The biaxial strain in the (001) plane at which AlAs (zinc blende) reaches a target band gap

We look for the biaxial strain in the (001) plane at which the band gap of AlAs (zinc blende) reaches 2.150 eV within 0.010 eV, and answer this with HSE06 calculations in PySCF. We use crystal structures that were relaxed beforehand with PBEsol. Calculations are possible at -2.25, -1.5, -0.75 and 0 % and at no intermediate or further settings.

We start at 0 % and obtain 2.220 eV.

A first result above the target at the outermost setting leaves only one direction open. The search therefore turns to -0.75 % and finds 2.152 eV.

This lies within the tolerance of the target, so the search ends.